## Which of the crystals of space group P2/m that contain sulfur has the wanted lattice parameter b

Which of 12 crystals of space group P2/m that contain sulfur has a lattice parameter b of 3.8690 Å, to within 0.0200 Å? I answer it with r2SCAN+rVV10 in the unnamed code, one candidate after another.

For each candidate, the mean atomic mass is already known. The table gives it.

\begin{tabular}{lr}
\hline
candidate & mean atomic mass (u) \\
\hline
Sb2TeSeS & 96.4 \\
Bi4Te4SeS & 145.7 \\
In4Se3S3 & 79.2 \\
TiSnS4 & 49.1 \\
ZrSnS4 & 56.4 \\
As4Te4SeS & 92.1 \\
Sb4Se3S3 & 82.0 \\
ZrPdS4 & 54.3 \\
Sb4Te4SeS & 110.8 \\
HfSnS4 & 70.9 \\
Al2Si2TeS & 45.0 \\
PtSnS4 & 73.7 \\
\hline
\end{tabular}

I let earlier results for crystals of space group P2/m that contain sulfur guide the choice. In those, the lattice parameter b is mostly larger where the mean atomic mass is higher.

First comes Sb4Te4SeS. Its lattice parameter b is 4.1761 Å.

That is too high, so I take a crystal with a lower mean atomic mass next: HfSnS4, whose mean atomic mass is 70.9 u. It gives 3.6360 Å.

From the last two results, a straight line gives about 88.1 u for the mean atomic mass. I take As4Te4SeS (92.1 u), the nearest candidate left, and get 3.9266 Å.

A linear estimate places the target at a mean atomic mass near 87.9 u. Among the remaining crystals, Sb4Se3S3 with 82.0 u is closest. It gives 3.9568 Å.

With Sb4Se3S3, the result gets worse instead of better, so the mean atomic mass does not settle everything. Since the result lies above the target, I pick PtSnS4, whose mean atomic mass is lower at 73.7 u. It gives 3.6105 Å.

Going by a straight line through the last two results, the target lies near a mean atomic mass of 79.9 u. The closest remaining candidate is In4Se3S3, at 79.2 u, which gives 3.8778 Å.

With 3.8778 Å, In4Se3S3 meets the target. That takes six runs.